Which of the crystals of space group R-3 has the band gap we want

Which of 12 crystals of space group R-3 has a band gap of 3.758 eV, to within 0.200 eV? To find out, the band gap is calculated for one candidate at a time with PBE in Quantum ESPRESSO.

For each candidate, the formation energy has already been calculated. Those values are as follows.

```json
[
  {"candidate": "Cu2ReMoO6", "formation energy (eV/atom)": -1.20},
  {"candidate": "AlGa3O6", "formation energy (eV/atom)": -2.08},
  {"candidate": "KSbO3", "formation energy (eV/atom)": -1.57},
  {"candidate": "Zr8O13", "formation energy (eV/atom)": -3.09},
  {"candidate": "BaSnB2O6", "formation energy (eV/atom)": -2.37},
  {"candidate": "Ta3Nb3Sb2", "formation energy (eV/atom)": -0.19},
  {"candidate": "La3YO6", "formation energy (eV/atom)": -3.45},
  {"candidate": "W6Mo", "formation energy (eV/atom)": 0.00},
  {"candidate": "La3AlO6", "formation energy (eV/atom)": -3.21},
  {"candidate": "Sc3GaO6", "formation energy (eV/atom)": -3.06},
  {"candidate": "In7CCl12", "formation energy (eV/atom)": -0.73},
  {"candidate": "La2ScAlO6", "formation energy (eV/atom)": -3.38}
]
```

The choice is guided by what earlier results show for crystals of space group R-3: those with a higher formation energy mostly have a smaller band gap.

For W6Mo, the first crystal calculated, the band gap is 0.000 eV. To bring the value up, the next choice has a lower formation energy: BaSnB2O6, at -2.37 eV/atom, giving 3.569 eV. That settles it: this is the crystal that meets the target of 3.758 eV.